To find the pressure that brings the lattice parameter c of Co2PF (R-3m) to 19.4992 Å within 0.0040 Å, runs with PBEsol in Quantum ESPRESSO are made at several settings. Runs could be performed at 0, 2, 4 and 6 GPa and at no other settings.

A first calculation at 2 GPa gives 19.4722 Å. Here the value was too low, and pressure usually shortens the lattice parameters. The next setting chosen on that basis was 0 GPa, giving 19.4994 Å. The result falls within the tolerance, which concluded the search.